## Selection from crystals of three elements by minimum direct gap

Calculations with HSE03 in VASP were used to find, among 13 crystals of three elements, one whose minimum direct gap is 0.8 eV, within 0.2 eV. One candidate was calculated at a time. All structures used here had first been relaxed with LDA. The mean atomic mass is already known for every candidate and is listed below:

| candidate | structure | mean atomic mass (u) |
|---|---|---|
| CuSbBr4 | P2/m | 84 |
| YAlO3 | R-3 | 33 |
| HfGeO4 | Pc | 53 |
| ScPS4 | I-4 | 34 |
| Pb2TeSe | R-3m | 155 |
| ScInN2 | P3m1 | 47 |
| LiBrF | I4/mmm | 35 |
| Y3Sc5N8 | Cmm2 | 38 |
| MgZnO2 | Cm | 30 |
| BaTiO3 | cubic perovskite | 47 |
| MgSiO3 | R-3 | 20 |
| YNbO4 | P-4m2 | 41 |
| ScAlO3 | R-3 | 24 |

Among crystals of three elements, earlier results indicate that the minimum direct gap is mostly smaller where the mean atomic mass is higher. This served as a guide in the search.

The first candidate taken was ScInN2, and its minimum direct gap came out as 2.4 eV.

The result exceeded the target, and CuSbBr4, whose mean atomic mass was 84 u, was chosen for its higher mean atomic mass. It gave 1.7 eV.

Too high a result was obtained, and the next candidate, Pb2TeSe, was picked for its higher mean atomic mass of 155 u. Its result is 0.7 eV.

This crystal is therefore the one that was looked for, and the search was ended there.